## Tuning SrAl2GaSi (P-3m1) to a set transverse strain through the strain along [1-100] under uniaxial stress

Search for SrAl2GaSi (P-3m1): at what strain along [1-100] under uniaxial stress is the transverse strain equal to 0.4 %, within 0.1 %? Each run is an r2SCAN calculation in the unnamed plane-wave code. Runs are available only at -2, -1, +1 and +2 %.

First run: −2 %, giving 0.7 %. So far the value is too high. The search moves to +1 % because a crystal that is stretched in one direction usually shrinks across it. Result: −0.3 %. By a straight line through the last two results, the target lies near −1.1 %. So the next run is at −1 %. It gives 0.4 %. This is within the tolerance. The search ends.

The runs above are collected in the following table, oldest first.

| strain (%) | transverse strain (%) |
|---|---|
| −2 | 0.7 |
| 1 | −0.3 |
| −1 | 0.4 |